For LaRu2 (cubic Laves), the share of Ru replaced by Al giving a volume per atom of 21.777 Å³, within 0.300 Å³, is located through PBE calculations in VASP. Permitted settings for the runs are 0, 25, 50, 75 and 100 %. Intermediate values are not available.

Starting at 50 % gives 20.193 Å³. The value is below target. To find the direction, the next run is at 100 %: 22.511 Å³. The last two runs, joined by a straight line, meet the target at roughly 84 %. The next run is at 75 %: 20.971 Å³. Look at 75 % and 100 %. No other setting lies between them. The target of 21.777 Å³ falls between their results. But both results miss the tolerance. So the search ends with 100 % as the closest, at 22.511 Å³. Drawing a straight line between the two results gives about 88 %.

The table gives every run from the preceding steps, ordered as they were performed.

```json
[
  {"share replaced (%)": 50, "volume per atom (Å³)": 20.193},
  {"share replaced (%)": 100, "volume per atom (Å³)": 22.511},
  {"share replaced (%)": 75, "volume per atom (Å³)": 20.971}
]
```